Finding the strain along [110] under uniaxial stress that gives Cr2FeO4 (spinel) a target volume per atom

To find the strain along [110] under uniaxial stress at which Cr2FeO4 (spinel) has a volume per atom of 10.17 Å³ (within 0.01 Å³), I ran a series of PBEsol calculations in the unnamed plane-wave code. Please keep in mind that only -2, -1, 0, +1 and +2 % can be computed. Intermediate settings are not accessible.

At 0 %, the calculation gives 10.10 Å³. Because stretching a crystal usually gives it more volume, and the current value is too low, the appropriate next step is +2 %. The run there gives 10.17 Å³. This agrees with 10.17 Å³ within the tolerance, so no further runs are needed.